### Search for a target Young's modulus among crystals of three elements

This section identifies which of 12 crystals of three elements has a Young's modulus of 73.0 GPa, within 8.0 GPa. The Young's modulus is calculated for one candidate at a time with MACE-MPA-0 in MACE. Earlier calculations give the volume per atom of each candidate, as listed in the following table.

```
candidate          volume per atom (Å³)
GePb4C3 (Amm2)                   21.809
ScIn3O6 (R-3)                    12.948
Ag2HgO2 (I4/mmm)                 16.473
Co2BrN (P3m1)                    13.626
Ta2VC3 (Immm)                    10.564
Ru3PbO8 (C2/m)                   11.948
Zr3NbO8 (I4/mmm)                 11.194
Fe3Co2Rh (Pmma)                  12.389
Al2Ga2Fe7 (P-6m2)                12.964
Co3PtSi4 (R3)                    11.703
Nb3Co3Ni5 (Cm)                   12.656
NiPdSi4 (P4/mmm)                 14.975
```

Earlier results for crystals of three elements show that those with a larger volume per atom mostly have a lower Young's modulus. This trend guides the choice of candidates.

The initial calculation, for Ru3PbO8, yields 167.5 GPa. As the result exceeds the target, the next candidate has a larger volume per atom. This is Co2BrN, at 13.626 Å³, which gives 71.2 GPa. This crystal thus meets the target of 73.0 GPa within the tolerance and ends the search after two runs.